Among 10 crystals that contain mercury, we seek one whose effective electron mass is 0.55 mₑ within 0.03 mₑ, calculating candidates one by one with r2SCAN in VASP. The following table collects the band gap of each candidate from earlier calculations.

```
candidate    structure  band gap (eV)
Zn2Cd2HgTe5         Cm          0.893
AgHgSbS3            Cc          1.400
MgCdHg2Se4        Pmm2          0.575
Zn5Hg3SeS7        P3m1          0.634
Zn3CdHg2S6          Cm          1.110
In2HgSe4           I-4          1.040
Hg2Ge2N3Cl3         R3          0.553
Zn5HgSe2S4        P3m1          1.236
ZnHg2S3           P3m1          0.369
Cs4ZnHgCl8          Pm          3.534
```

Earlier results show a trend among crystals that contain mercury: the band gap and the effective electron mass mostly rise together, so a larger band gap points to a larger effective electron mass. The candidates are chosen accordingly.

Calculation starts with Hg2Ge2N3Cl3, whose effective electron mass comes out at 0.13 mₑ.

The next candidate, AgHgSbS3, has a larger band gap of 1.400 eV, chosen because the last result was too low. Its result is 0.78 mₑ.

Joining the last two points by a straight line gives about 1.100 eV as the band gap for the target. Among those left, Zn3CdHg2S6 at 1.110 eV is nearest, with a result of 0.13 mₑ.

A straight line through the last two results puts the target at a band gap of about 1.297 eV. Of the remaining candidates, Zn5HgSe2S4 comes nearest with 1.236 eV and gives 0.16 mₑ.

At this point the search is closed without a result. Its guiding rule and the values obtained so far require band gap between 1.236 eV and 1.400 eV. The untried candidates all lie outside this window. The nearest computed value was AgHgSbS3's, at 0.78 mₑ.